The aim here is to find the thickness of a film with (001) faces that gives NaBF4 (Cmcm) an electron affinity of 1.07 eV, within 0.01 eV. All runs use HSE06@PBE, in GPAW. All structures had first been relaxed with r2SCAN. The available runs are limited to 3.4, 6.9, 10.3 and 13.7 Å.

The first setting is 13.7 Å. It gives 1.03 eV. Too low a result at the end of the range leaves only one direction open. The first run gave such a result. The next run therefore uses 10.3 Å. It yields 1.07 eV. The result is close enough to the target. The search took two runs.